# How to find the share of Ge replaced by Pb that gives GeSiC2 (P3m1) a wanted density

Our question is simple to state: what share of Ge replaced by Pb brings the density of GeSiC2 (P3m1) to 7.4 g/cm³, to within 0.2 g/cm³? Calculations with PBE in GPAW will tell us. Runs are available at 0, 33.3, 66.7 and 100 % and at no other settings.

The first run, at 66.7 %, gives 6.7 g/cm³. That is too low. With one run we cannot yet tell which way to go, so we try 100 % next and get 7.5 g/cm³. That result is close enough to 7.4 g/cm³, and we can stop. For the exact value of 7.4 g/cm³, interpolation between the runs suggests about 95.8 %.